Task: find the strain along [0001] under uniaxial stress at which the minimum direct gap of AlGaIn2O6 (R3) reaches 3.78 eV, within 0.01 eV. Each run calculates the minimum direct gap with HSE06@PBE in GPAW. The structures were relaxed beforehand with PBEsol. The available settings are -1, 0, +1 and +2 %. Runs at other settings are not possible.

At 0 %, the first calculation gives 3.84 eV. To find the direction from a result that is too high, a second run is made at -1 %, giving 3.86 eV. The last step moved away from the target, so +1 %, in the opposite direction, is tried next. It gives 3.81 eV. A straight line through the last two runs reaches the target at about +2.2 %. The nearest available setting, +2 %, gives 3.78 eV. The target is met at +2 %, with 3.78 eV.